Selecting one of the crystals that contain oxygen by its bulk modulus

The search covers 15 crystals that contain oxygen. The goal is a bulk modulus of 213.65 GPa, within 7.00 GPa. Each candidate is calculated in turn with PET-OMAD-S+D3(BJ) in UPET. Earlier calculations give the volume per atom for each candidate. They are listed below.

```
candidate                 volume per atom (Å³)
LiTaO3 (P4/mbm)                           11.1
NaLi3VInO6 (P1)                           11.7
GaBiTeO6 (P312)                           12.9
InCuW2O8 (P2)                             11.3
HfO2 (P4_2/nmc)                           10.7
Na4SrCaV8O24 (P422)                       13.7
GeO2 (rutile)                              9.3
LaOF (P4/nmm)                             16.4
TiSnO4 (Cmmm)                             11.1
KTaO3 (cubic perovskite)                  12.5
Si2GePbO8 (Pm)                             9.5
AlIO (Pmmn)                               18.1
BaSrZnMoO6 (F-43m)                        12.5
LiInW2O8 (P2)                             11.4
Li2BiPO6 (R3)                              9.9
```

Earlier results for crystals that contain oxygen show that a larger volume per atom mostly goes with a lower bulk modulus. This guides the choice among the candidates.

The first candidate is LaOF. Its bulk modulus comes out at 112.99 GPa. Since this falls short of the target, the search moves to a smaller volume per atom. KTaO3 has 12.5 Å³ and gives 200.30 GPa. A straight line through the last two results reaches the target at a volume per atom near 11.9 Å³. The closest candidate still left is NaLi3VInO6 (11.7 Å³), which gives 62.31 GPa. The rule of thumb fails for NaLi3VInO6, since the result moved away from the target. More than the volume per atom plays a role. The search goes on. To bring the value up, GeO2 is next, as its volume per atom is smaller (9.3 Å³). The result is 235.45 GPa. A linear estimate from the last two results gives a volume per atom of about 9.6 Å³. The nearest remaining candidate is Si2GePbO8, with 9.5 Å³. Its result is 219.97 GPa. Its value meets the target of 213.65 GPa. This is the crystal that was looked for.